**Candidates among crystals of four elements for a chosen volume per atom**

The aim is to find which of 12 crystals of four elements has a volume per atom of 24.5 Å³, to within 0.6 Å³. The volume per atom is calculated for one candidate at a time with PBEsol in VASP. For each candidate, the mean atomic mass is known in advance:

```
candidate	structure	mean atomic mass (u)
Li4ZnAg2Si	R3m	42
Al2Ni6BiSb	Pmm2	74
MnBe3AgAu3	R3	98
NbGaSe2O2	Cmmm	59
YAl3Ga2N6	Cm	33
Na3LiNb4O12	R3	32
Ca2RuBiO6	Fm-3m	49
CsHSeO4	P2_1/c	40
HfSi2GeO8	Pmmm	36
Cs2Al2Br3Cl3	Fmm2	67
In6Sb2As3P	Cm	99
SrMg2AlIn	I4mm	56
```

The choice is guided by earlier results for crystals of four elements: in these, the volume per atom is mostly larger where the mean atomic mass is higher. First, Al2Ni6BiSb is calculated: 14.5 Å³. Too low, so In6Sb2As3P is chosen next for its higher mean atomic mass of 99 u. Its result is 24.4 Å³. This is the crystal being sought, so the search ends here.